Tuning the lattice parameter c of Si7Ge4Sn3 (Cm) by share of Ge replaced by C

The share of Ge replaced by C is sought at which the lattice parameter c of Si7Ge4Sn3 (Cm) comes to 9.235 Å, to within 0.050 Å. Runs use PET-MAD-S 1.6 with UPET. Calculations are available only at 0, 25, 50 and 75 %.

The first run, at 25 %, gives 9.635 Å. Above target, direction unknown: a run at 75 % gives 8.937 Å. By linear estimate from the last two runs, the target lies near 54 %. The run at 50 %, the closest setting available, gives 9.233 Å. With this run the target of 9.235 Å is reached within the tolerance, after three runs in all.